At which biaxial strain in the (0001) plane does the minimum direct gap of Mo4Se7S (P3m1) come to 1.20 eV, to within 0.02 eV? Calculations with PBE+D3(BJ) in VASP are used to answer this. Calculations are available only at the following settings: -1.6, -0.8, 0, +0.8 and +1.6 %.

The first run, at 0 %, gives 1.01 eV. Being too low, this value calls for a second run, since the direction cannot be inferred from one point. At +0.8 % the result is 0.93 eV. A linear estimate based on the last two results places the target near -1.90 %. The closest setting that can be used is -1.6 %, and it yields 1.19 eV. This lies within the tolerance around the target of 1.20 eV, and the search ends after three runs.